# Choosing the share of As replaced by P at which GaAlAs2 (Cm) attains a required volume per atom

We want the share of As replaced by P at which GaAlAs2 (Cm) has a volume per atom of 22.8 Å³, within 0.1 Å³. To find it, runs are made with r2SCAN in VASP. Runs are possible at 0, 33.3, 50, 83.3 and 100 % and at no other settings.

Starting at 33.3 %, we obtain 22.0 Å³. That is too low, and one run does not show which way to go, so a second run is made at 50 %. It gives 21.5 Å³. Drawing a straight line through the last two results, we expect the target at about 7 %. The nearest setting we can use is 0 %. It gives 22.8 Å³. That is close enough to the target to count, and the search ends here.